## Search among sheets that contain cobalt for a target work function

Among 9 sheets that contain cobalt, one with a work function of 5.36 eV ± 0.04 eV is to be found. PBEsol calculations in Quantum ESPRESSO 7.5 are made for one candidate at a time.

Values of mean nearest-neighbour distance, known for each candidate from previous calculations, are summarised in the following table.

| candidate | mean nearest-neighbour distance (Å) |
|---|---|
| MnCoBr4 | 2.566 |
| FeCoO4 | 1.856 |
| CoF2 | 2.032 |
| CoBr2 | 2.529 |
| CoCl2 | 2.383 |
| CoPtBr4 | 2.499 |
| CoNiBr4 | 2.506 |
| CoRuCl6 | 2.243 |
| CoI2 | 2.608 |

For sheets that contain cobalt, earlier results indicate that the work function is mostly smaller when the mean nearest-neighbour distance is larger. This trend was applied when selecting candidates.

The first candidate is CoRuCl6, for which 6.00 eV is obtained. The value lies above the target, and a candidate with a larger mean nearest-neighbour distance is taken: CoPtBr4 (2.499 Å), which gives 4.93 eV. Fitting a straight line to the last two results gives a mean nearest-neighbour distance of about 2.396 Å. So CoCl2 is next, at 2.383 Å. Its result is 5.87 eV. Search outcome: no match. According to the guiding rule and the values computed so far, the wanted crystal should have a mean nearest-neighbour distance in the range 2.383 Å to 2.499 Å. No candidate left untested falls within this range. The closest value, 4.93 eV, was given by CoPtBr4.